### A wanted density among crystals that contain antimony: work so far

My aim is a crystal among 12 crystals that contain antimony with a density of 4.926 g/cm³, give or take 0.200 g/cm³. I run PBE calculations in VASP for one candidate after another. Here is the mean atomic mass of every candidate, known in advance.

```
candidate     structure  mean atomic mass (u)
Zn2Sb          I4_1/amd                    84
SbBr          rock salt                   101
AlB2Sb3          Cmc2_1                    69
GaBi2Sb3S          R-3m                   126
SbS           rock salt                    77
Sc5SbSe2         P6/mmm                    63
Ag2Sb              Pnnm                   112
Ga3BSb4           P-4m2                    88
Na2Sb      antifluorite                    56
SbP3               P31m                    54
ScB2Sb3          P6/mmm                    72
AlBSb3P2         P4/mmm                    66
```

Earlier results for crystals that contain antimony show that those with a higher mean atomic mass mostly have a higher density, and I used this to guide my choice.

1. Starting with AlB2Sb3, I get 5.270 g/cm³ for the density.
2. Above target, so the next candidate is Sc5SbSe2, with a lower mean atomic mass of 63 u. It gives 2.590 g/cm³.
3. Drawing a straight line through the two latest results suggests a mean atomic mass of roughly 68 u. The closest remaining crystal is AlBSb3P2, at 66 u, which yields 5.020 g/cm³.

This crystal is the one that matches the target of 4.926 g/cm³, so the search is complete.